Target: a longitudinal speed of sound of 5.19 km/s, within 0.10 km/s. Candidates: 11 crystals of space group R-3m that contain carbon. Each is calculated with PBEsol in the unnamed plane-wave code, one at a time.

The table below lists the volume per atom of each candidate from earlier calculations.

| candidate | volume per atom (Å³) |
|---|---|
| TaAlC2 | 10.3 |
| ZrW3C4 | 10.7 |
| Zr3NbC2N2 | 11.8 |
| ThB2C | 12.1 |
| Zr5Al2C3 | 16.2 |
| SiC4 | 7.5 |
| VMoC2 | 9.5 |
| Ti2AsC | 13.1 |
| TaSiC2 | 9.7 |
| Hf2AlC | 16.3 |
| V2GaC | 11.7 |

The choice is guided by earlier results for crystals of space group R-3m that contain carbon. In these, the longitudinal speed of sound is mostly lower where the volume per atom is larger. VMoC2 is calculated first. The longitudinal speed of sound is 9.03 km/s. The result exceeds the target. We move to ThB2C, with a larger volume per atom of 12.1 Å³, and get 6.32 km/s. From a straight line through the last two points, the target lies near a volume per atom of 13.2 Å³. We take Ti2AsC, at 13.1 Å³, and get 6.33 km/s. This goes against the rule of thumb: Ti2AsC moved the value away from the target. So the volume per atom alone does not decide it. We continue. To bring the value down, a crystal with a larger volume per atom is chosen. This is Zr5Al2C3 (16.2 Å³), which gives 7.10 km/s. For Zr5Al2C3, the value moved the wrong way. The volume per atom is therefore not the only factor. The search goes on. To bring the value down, a crystal with a larger volume per atom is chosen. This is Hf2AlC (16.3 Å³), which gives 5.13 km/s. This is the crystal sought. The search ends after five runs.